**Search among crystals that contain niobium for a target maximum zone-centre phonon frequency without LO shift**

Among 14 crystals that contain niobium, I searched for one with a maximum zone-centre phonon frequency without LO shift within 20.0 cm⁻¹ of 578.5 cm⁻¹, calculating the candidates one at a time with PET-MAD-S 1.6 in UPET 0.3.1.

The table below lists the bulk modulus of each candidate, taken from earlier calculations.

| candidate | bulk modulus (GPa) |
|---|---|
| TaNbMo2 (P2/m) | 154 |
| NbVBC (P3m1) | 255 |
| Nb3Al2WC2 (P3m1) | 187 |
| TiNb4C2N3 (R-3m) | 258 |
| TiNbSi2 (Pmmm) | 140 |
| Ta2Nb3C5 (P-6m2) | 227 |
| TiNbAl6 (C2/m) | 110 |
| Ta3NbC4 (Cmmm) | 248 |
| Ti2TaNbSi8 (Cm) | 142 |
| TaNbMoP3 (Amm2) | 176 |
| Nb3W2 (Fmmm) | 150 |
| Nb2Mo2CN3 (P3m1) | 262 |
| HfTaNbN3 (I4mm) | 249 |
| Zr2Nb2C3N (R-3m) | 236 |

For crystals that contain niobium, earlier results indicate that a higher bulk modulus mostly goes with a higher maximum zone-centre phonon frequency without LO shift, and I chose the candidates with this in mind. I started with Ta3NbC4, which gives 633.5 cm⁻¹. Since the result is too high, the next candidate has a lower bulk modulus. I chose Ta2Nb3C5 (227 GPa), which gives 580.8 cm⁻¹. This crystal meets the target of 578.5 cm⁻¹, and I ended the search here.